# Tuning the formation energy of Sb4Te3Se3 (P2/m) by share of Te replaced by S

We want the share of Te replaced by S that brings the formation energy of Sb4Te3Se3 (P2/m) to −0.2149 eV/atom, give or take 0.0050 eV/atom. Calculations with PBE+D3(BJ), run in VASP, are used to find it. We can run at 0, 33.3, 66.7 and 100 % and at no other settings.

We begin at 0 %, which gives −0.1929 eV/atom. As the opening run used the end-most setting and the result was too high, the search can only go one way from here. 33.3 % gave −0.2132 eV/atom. This meets the target of −0.2149 eV/atom to within the tolerance, and the search ends.